## Tuning the band gap of Ba2LaTaO6 (R-3) through the strain along [0001] under uniaxial stress

At which strain along [0001] under uniaxial stress does the band gap of Ba2LaTaO6 (R-3) reach 5.233 eV, within 0.006 eV? We answer this with HSE06@PBE calculations in GPAW. We used crystal structures relaxed earlier with PBE. We can run calculations at -2.25, -1.5, -0.75 and 0 %, and at no other settings.

Our first run is at 0 % and gives 5.357 eV. With the first run already at an end of the range and its value too high, there was just one direction left to go. Moving that way to −1.5 % gave 5.275 eV.

From a linear estimate based on the last two runs, the target lies at about −2.27 %. Running at −2.25 %, the nearest available setting, yields 5.232 eV. Since this lies within the tolerance, no further runs are needed.